Using Quantum ESPRESSO with r2SCAN, we search for the strain along [0001] under uniaxial stress at which the band gap of BaCO3 (R3m) equals 5.13 eV within 0.01 eV. The runs are restricted to 0, +1.5, +3 and +4.5 %, and no other settings can be used.

The first calculation is made at +4.5 % and gives 5.01 eV. At the extreme setting the value is too low. With no setting further out to try, the search has to continue on the opposite side, and +3 % is the next candidate. Its result is 5.07 eV. A linear estimate from the last two runs puts the target at about +1.5 %. The nearest setting we can use is +1.5 %, giving 5.13 eV. As this falls within the tolerance, we stop the search, having made three runs in total.

Below is a summary of all the runs, kept in the order in which they were made.

<table>
<tr><th>strain (%)</th><th>band gap (eV)</th></tr>
<tr><td>4.5</td><td>5.01</td></tr>
<tr><td>3</td><td>5.07</td></tr>
<tr><td>1.5</td><td>5.13</td></tr>
</table>